## Setting the mean nearest-neighbour distance of MgO (wurtzite) by varying the strain along [1-100] under uniaxial stress

We determine the strain along [1-100] under uniaxial stress at which MgO (wurtzite) has a mean nearest-neighbour distance of 1.984 Å. The tolerance is 0.001 Å. Calculations use PBE+D3(BJ) as implemented in CP2K 2026.2. Calculations are available only at -2.4, -1.6, -0.8 and 0 %.

At 0 %, the first calculation yields 1.994 Å.

The result to date is too high. The next step follows from the fact that stretching a crystal usually moves its atoms apart. Setting −0.8 % gives 1.990 Å.

The previous step helped but did not reach the target. We extend to −1.6 %, which gives 1.988 Å.

We are moving in the right direction. The step was too small, so we try −2.4 %. The result is 1.985 Å.

It matches 1.984 Å within the tolerance. The search ends after four runs.